Here we search for the biaxial strain in the (100) plane that gives NiPt3Si4 (Pm) a mean nearest-neighbour distance of 2.3979 Å, to within 0.0010 Å. The calculations are done with PBE, using VASP 6.6.1. It helps to know from the start that runs are possible only at 0, +1, +2 and +3 % and at no setting in between.

Our first calculation is at 0 %, and the result is 2.3902 Å.

Let us use what we know from physics. The current value is too low, and stretching a crystal usually moves its atoms apart. That points us toward +2 %, and the calculation gives 2.4059 Å.

If we draw a straight line through the last two results, it meets the target at roughly +1.0 %. We take the closest available setting, +1 %, and get 2.3982 Å.

This is within the tolerance, so we stop. In total the search needed three runs.